Finding a minimum direct gap match among crystals of three elements

This search looks for a crystal among 9 crystals of three elements whose minimum direct gap comes to 3.54 eV, to within 0.10 eV. Each is calculated in turn with mBJ in VASP. Structures were relaxed beforehand with r2SCAN. Mean atomic mass is already known for all candidates:

```
candidate         structure  mean atomic mass (u)
Al3InO6                  Cm                    29
Zr2Al2O7               C2/m                    32
Si3Ge3N8               Imm2                    30
Tl2SnCl6              Fm-3m                    82
AgNbO3     cubic perovskite                    50
TiGeO4                 Cmmm                    31
Re2MoSe4                 P1                   112
InTlS2               I4/mcm                    96
SnS2O6                 Pa-3                    31
```

The choice follows a trend seen before in crystals of three elements. A higher mean atomic mass there mostly means a smaller minimum direct gap. TiGeO4 is run first and gives 2.53 eV. The result is below target, so Al3InO6, with a lower mean atomic mass of 29 u, is next. It gives 5.37 eV. Result too high. Next candidate Si3Ge3N8, mean atomic mass 30 u, higher than before. Result 3.56 eV. That matches the target of 3.54 eV, so this crystal is the answer. Search closed after three runs.